Target: a volume per atom of 13.53 Å³, give or take 0.70 Å³. Candidates: 12 crystals that contain magnesium. Method: MACE-MPA-0 in MACE 0.3.16, one crystal per run. For each candidate we already have the mean atomic mass:

| candidate | mean atomic mass (u) |
|---|---|
| DyMg2 (P6_3/mmc) | 70.4 |
| CsRbMg2Cl6 (P-6m2) | 48.0 |
| MgGa2As2 (R-3m) | 62.7 |
| Mg3Zn5O8 (Cm) | 33.0 |
| MgIn (R-3m) | 69.6 |
| Mg2ZnHgTe3Se (Aem2) | 97.0 |
| Mg2Zn2GeO5 (R3m) | 33.2 |
| MgTiNi2Bi2 (R3m) | 101.3 |
| Mg2ZnCuO4 (Pmmm) | 30.2 |
| Mg4Te2SeS (P4mm) | 57.9 |
| MgZnCd2S4 (P3m1) | 55.3 |
| MgTi2O5 (Pmmn) | 25.0 |

For crystals that contain magnesium, earlier results point one way: a higher mean atomic mass mostly comes with a larger volume per atom. The choice of candidate follows this.

1. Starting with MgTi2O5, we get a volume per atom of 12.63 Å³.
2. The value falls short. A higher mean atomic mass should help, so Mg3Zn5O8, at 33.0 u. It gives 12.89 Å³.

This is the crystal that was sought, with a value matching 13.53 Å³.